Using VASP 6.6.1 with PBEsol, runs at several settings were made to find the biaxial strain in the (001) plane at which the band gap of SiGeO4 (Cmmm) is 2.71 eV, within 0.03 eV. Only the settings -1.5, 0, +1.5 and +3 % were available for the runs.

I started with a run at 0 %, which gives 3.04 eV.

Since the value is too high and a single run cannot tell which direction to move in, a second run at +1.5 % was needed, and it gives 2.85 eV.

The last two runs give a straight line that meets the target at roughly +2.6 %, and the run at the closest available setting, +3 %, gives 2.70 eV.

Since this result lies within the tolerance, the search was complete after three runs.